Which of the films that contain sulfur has the wanted ionisation energy

Here is how I searched 12 films that contain sulfur for an ionisation energy of 6.1 eV, within 0.1 eV. The runs used HSE06 in VASP 6.6.1, one candidate at a time.

The table lists the band gap of every candidate. These values come from earlier calculations.

| candidate | crystal structure | film | band gap (eV) |
|---|---|---|---|
| ZnAlPS(11-20) | R3m | 13.4 Å | 2.63 |
| ZnHgS2(11-20) | R3m | 5.9 Å | 2.51 |
| RhSbS(001) | P2_13 | 6.0 Å | 0.89 |
| Mg2InCuS4(100) | I-42m | 14.0 Å | 2.30 |
| Zn3HgS4(11-20) | P3m1 | 9.6 Å | 2.68 |
| SnS2(110) | I-42d | 6.1 Å | 2.14 |
| MgZn3Cd2S6(10-10) | P31m | 11.7 Å | 3.36 |
| MgHgS2(010) | Cm | 10.3 Å | 2.66 |
| Cd3Hg2SeS4(100) | I-4m2 | 8.3 Å | 1.82 |
| CdZnS2(110) | I-42d | 6.0 Å | 3.08 |
| CdHg2Se2S(100) | Cmc2_1 | 19.2 Å | 1.21 |
| InAg2BS4(100) | I-4 | 13.9 Å | 2.33 |

For films that contain sulfur, earlier results show a clear trend. A larger band gap usually means a higher ionisation energy. So I picked candidates with that in mind.

The first run was for RhSbS(001). It gave an ionisation energy of 5.2 eV. That is too low, so I picked a crystal with a larger band gap: SnS2(110), at 2.14 eV. It gave 7.2 eV. A linear estimate from the last two results points to a band gap near 1.45 eV. The closest remaining candidate is CdHg2Se2S(100) (1.21 eV). The result was 6.1 eV. That matches 6.1 eV within the tolerance. This is the one. It took three runs.